Using the unnamed code with rVV10, we search for the biaxial strain in the (001) plane at which the density of MgCdPb2O4 (I4mm) equals 6.89 g/cm³ to within 0.01 g/cm³. For this question, results are available only for -0.8, 0, +0.8 and +1.6 %.

At -0.8 %, the first calculation yields 7.04 g/cm³. The result is too high. Physics helps with the next choice here: stretching a crystal usually lowers its density. Following this, we move to +0.8 %, which gives 6.94 g/cm³.

Fitting a straight line to the last two points, we expect the target at roughly +1.60 %. The closest available choice, +1.6 %, yields 6.89 g/cm³. With this, the target of 6.89 g/cm³ is met within the tolerance, and we stop.